Calculations with PET-OMat-S+D3(BJ) in UPET 0.3.1 serve to find the strain along [1-100] under uniaxial stress that brings the volume per atom of ZrHfS4 (P-3m1) to 21.43 Å³, to within 0.02 Å³. Calculations are available only at -2.4, -1.6, -0.8 and 0 %, so the answer must be chosen from these settings.

At 0 %, the starting point, the result is 21.65 Å³. The value so far is too high. Since stretching a crystal usually gives it more volume, the next run uses -0.8 %, which gives 21.54 Å³.

A linear estimate from the last two results puts the target at about -1.60 %, so the run is made at -1.6 %, the closest setting available, and gives 21.43 Å³. The target of 21.43 Å³ is thereby reached within the tolerance, after three runs in total.